Search over biaxial strain in the (0001) plane for a chosen maximum zone-centre phonon frequency without LO shift of BN (P6_3/mmc)

Target for BN (P6_3/mmc): a maximum zone-centre phonon frequency without LO shift of 1296 cm⁻¹, within 7 cm⁻¹. I vary the biaxial strain in the (0001) plane and calculate each setting with GFN1-xTB in tblite. My calculations are restricted to -0.75, 0, +0.75 and +1.5 %, so the answer has to come from those runs.

The first setting I try is 0 %. Result: 1255 cm⁻¹. That is too low, and one run does not tell me which way to move, so I try −0.75 % next. It gives 1300 cm⁻¹. This is close enough to 1296 cm⁻¹, and the search ends.